# Which strain along [001] under uniaxial stress yields the wanted transverse strain for Li3Au (Fm-3m)

At what strain along [001] under uniaxial stress does Li3Au (Fm-3m) have a transverse strain of 1.4 %, within 0.1 %? PBEsol runs in the unnamed code are used to find out. Runs are possible only at -3, -1.5, +1.5 and +3 %.

At +1.5 %, the first result is -0.7 %.

The value so far is too low. Since a crystal that is stretched in one direction usually shrinks across it, the next setting is -3 %. It gives 1.4 %.

Close enough to 1.4 %. The search stops after two runs.